The question is which of 16 crystals that contain magnesium has a lattice thermal conductivity at 300 K of 38 W/(m K), within 1 W/(m K). The lattice thermal conductivity at 300 K is calculated with PBEsol in the unnamed code, one candidate after the other.

The following table gives the known Debye temperature of the candidates. All values are from earlier calculations.

| candidate | structure | elastic Debye temperature (K) |
|---|---|---|
| Mg2Zn3SeS4 | I-4m2 | 314.96 |
| MgCd4Te3Se2 | R3m | 171.68 |
| Mg2AsN3 | Cmc2_1 | 622.52 |
| Mg2AlAgSe4 | I-42m | 226.67 |
| MgHg4S5 | I-4m2 | 179.22 |
| MgHgTe2 | P3m1 | 148.13 |
| MgZn3Te2Se2 | P3m1 | 225.88 |
| MgAg2SnSe4 | I-42m | 175.36 |
| MgCd5Te4Se2 | P3m1 | 165.26 |
| MgZn5Te6 | Pmm2 | 214.89 |
| MgPb3Te2Se2 | R3m | 197.54 |
| MgO | rock salt | 922.74 |
| MgGaInO4 | Imma | 510.21 |
| Mg2CdSeS2 | Cmc2_1 | 252.72 |
| Mg2Zn2TeS3 | P3m1 | 275.19 |
| MgZnSe2 | Pmc2_1 | 245.75 |

Among crystals that contain magnesium, a higher Debye temperature mostly goes with a higher lattice thermal conductivity at 300 K. Earlier results show this, and the search uses it.

First candidate: MgGaInO4. Result: 15 W/(m K). This is too low. So a crystal with a higher Debye temperature is next: MgO, with 922.74 K. It gives 54 W/(m K). The result is above the target. Next is Mg2AsN3, whose Debye temperature is lower, at 622.52 K. It gives 38 W/(m K). This is the crystal the search looked for.